For AlSb (zinc blende), the band gap should be 1.17 eV, within 0.01 eV. Which pressure gives this? PBE calculations in GPAW 26.7.0 are used to find out. The available settings are 0, 2, 4 and 8 GPa, and no others.

The calculation at 0 GPa comes first. It gives 1.25 eV.

The first run sat at an end of the range. Its value was too high. So only the settings on one side are left. We try 2 GPa next and get 1.22 eV.

A linear estimate from the last two runs gives about 5.3 GPa. The closest setting we can use is 4 GPa. The result is 1.17 eV.

The value lies within the tolerance, so we stop.